Calculations with PBEsol in VASP are used to find the biaxial strain in the (001) plane at which Mg4ReN4 (P-43m) has a strain normal to the plane of 1.400 %, within 0.200 %. The set of permitted settings is limited to -3, -1.5, +1.5 and +3 %.

Starting at +1.5 %, the run returns -0.929 %. -3 % is chosen next because the value is too low and a crystal that is stretched in a plane usually gets thinner across it. The calculation returns 2.078 %. Drawing a straight line through the last two results puts the target near -2.0 %. The next run uses -1.5 % and gives 1.002 %. Between -3 % and -1.5 % the result passes the target of 1.400 %, but both values stay outside the tolerance and no further setting is available. The best result is 1.002 %, at -1.5 %. A straight line through the two results reaches the target at about -2.1 %.

The complete sequence of runs, as performed, is given in the table that follows.

| strain (%) | normal strain (%) |
|---|---|
| 1.5 | -0.929 |
| -3 | 2.078 |
| -1.5 | 1.002 |